## Which biaxial strain in the (0001) plane gives NaBiS2 (R-3m) the wanted band gap

The question is at which biaxial strain in the (0001) plane the band gap of NaBiS2 (R-3m) reaches 1.31 eV, within 0.01 eV. I answered it with LDA calculations in SIESTA. Runs are possible only at 0, +0.75, +1.5 and +2.25 %.

Starting at 0 % gives 1.40 eV. With the first run at the limit of the range giving a value that was too high, every remaining setting lies on one side of it. Next in line was +0.75 %, which gave 1.34 eV. The value moved toward the target but did not reach it. At +1.5 %, further along, it is 1.27 eV. The search ends without a setting inside the tolerance. +0.75 % and +1.5 % are neighbours, and 1.31 eV falls between their results, yet both miss it. +0.75 % comes closest with 1.34 eV. Interpolating linearly between the two gives about +1.07 % for 1.31 eV.

All runs described above are listed below in the order they were made.

<table>
<tr><th>strain (%)</th><th>band gap (eV)</th></tr>
<tr><td>0</td><td>1.40</td></tr>
<tr><td>0.75</td><td>1.34</td></tr>
<tr><td>1.5</td><td>1.27</td></tr>
</table>